The aim was a volume per atom of 21.805 Å³ for W4Te3Se5 (Cm), with a tolerance of 0.020 Å³, reached by varying the strain along [001] under uniaxial stress. All runs were done in the unnamed plane-wave code at the PBE+D3(BJ) level. Runs were available for -0.75, 0, +0.75 and +1.5 %, and only for these.

A first run was made at −0.75 %. It gave 21.485 Å³. The value so far was too low. Because stretching a crystal usually gives it more volume, the next run used +0.75 %, which gave 21.701 Å³. The straight line through the last two points crossed the target at about +1.47 %. At +1.5 %, the nearest setting, the result was 21.808 Å³. The result lay within the tolerance of the target, so no further runs were made.